Calculations with GFN1-xTB, carried out in tblite, are used to find the biaxial strain in the (100) plane at which W2Mo2Se7S (Cm) has a mean nearest-neighbour distance of 2.5130 Å, to within 0.0010 Å. At settings other than -1.5, -0.75, 0, +0.75 and +1.5 %, no runs could be done.

The first run, at 0 %, gives 2.5188 Å. It is known that stretching a crystal usually moves its atoms apart. With the current value too high, the search therefore moves to −1.5 %, where the result is 2.5086 Å. A straight line fitted through the two latest points meets the target near −0.85 %. The closest setting available, −0.75 %, yields 2.5135 Å. The result therefore agrees with the target of 2.5130 Å within the tolerance, and no further run is needed.